Tuning the mean nearest-neighbour distance of CrAgSeS (R3m) through the pressure

To find the pressure at which CrAgSeS (R3m) attains a mean nearest-neighbour distance of 2.4408 Å, within 0.0030 Å, we performed a series of PBE calculations with GPAW 26.7.0. Since runs are possible only at 0, 1.5, 3 and 6 GPa, the answer is restricted to these values.

The search started from 0 GPa, which gives a value of 2.4546 Å. It is known that pressure usually brings the atoms closer together. As the current result was too high, this pointed to 3 GPa as the next setting, and the run there gave 2.4265 Å. The straight line defined by the last two results crosses the target at approximately 1.5 GPa, so the next run was made at 1.5 GPa, the nearest available setting. It yields 2.4399 Å. This value lies within the tolerance, so the search was complete after three runs.

All calculations referred to in the preceding paragraphs are gathered in the table below, listed chronologically.

| pressure (GPa) | mean nearest-neighbour distance (Å) |
|---|---|
| 0 | 2.4546 |
| 3 | 2.4265 |
| 1.5 | 2.4399 |